A search over biaxial strain in the (0001) plane for a target band gap in ScAl2GaO6 (R3)

At which biaxial strain in the (0001) plane does ScAl2GaO6 (R3) reach a band gap of 5.01 eV, within 0.02 eV? We determine this by AM05 calculations with VASP 6.6.1. We took the crystal structures from an earlier relaxation with PBEsol. Keep in mind that calculations are possible at -2.25, -1.5, -0.75 and 0 % and at no other settings.

We start at -0.75 % and obtain 4.88 eV. Too low. To learn the direction, we make a second run at 0 %, which yields 4.75 eV. From a linear estimate through the two most recent runs, the target should lie at about -1.50 %. The next run is at -1.5 %, the nearest available setting, and gives 5.01 eV. With this, the target of 5.01 eV is met within the tolerance, and the search stops.